Here is how I found the pressure at which LiZnN (half-Heusler) has a mean nearest-neighbour distance of 2.0452 Å, to within 0.0030 Å. All runs were done with r2SCAN in VASP. Runs are possible only at 0, 5, 10 and 15 GPa, so that is the set of settings to choose from.

The first run, at 0 GPa, gave 2.1096 Å. Since the value was too high and pressure usually brings the atoms closer together, the sensible next step was 10 GPa. It gave 2.0630 Å. From a linear estimate based on the last two runs, the target should lie near 13.8 GPa, so I went to the nearest available setting, 15 GPa, and got 2.0441 Å. Since this lies within the tolerance, the search was complete after three runs.